Sifting through crystals that contain arsenic in pursuit of a given band gap

Which of 11 crystals that contain arsenic has a band gap of 1.076 eV, to within 0.050 eV? To find out, the band gap is calculated for one candidate at a time with LDA in Quantum ESPRESSO 7.5. The structures used here come from an earlier relaxation with r2SCAN, a different method from the one used for the values.

For every candidate, the mean atomic mass is known in advance:

\begin{tabular}{lrr}
\hline
candidate & structure & mean atomic mass (u) \\
\hline
In5As4P & Imm2 & 90.48 \\
B3As2P & Imm2 & 35.54 \\
CoAsS & P2\_13 & 55.30 \\
ScAl2B5As8 & Cm & 47.02 \\
InBAsN & R3m & 53.64 \\
Ga4AsP3 & Pm & 55.84 \\
Ga5As4P & Imm2 & 67.93 \\
Al5As4P & Imm2 & 46.56 \\
Cd2AsI & P-6m2 & 106.66 \\
Al3Ga2AsP4 & R3m & 41.92 \\
In3AsN2 & Cmc2\_1 & 74.57 \\
\hline
\end{tabular}

Previous results for crystals that contain arsenic suggest a useful rule: where the mean atomic mass is higher, the band gap is mostly smaller. The search makes use of this.

For In5As4P, the first crystal calculated, the band gap is 0.000 eV. Too low, so we turn to a lower mean atomic mass, choosing ScAl2B5As8 (47.02 u), which gives 0.168 eV. That is too low, so the next candidate should have a lower mean atomic mass: B3As2P, with 35.54 u. It gives 1.058 eV. This is the crystal being sought, so the search ends here.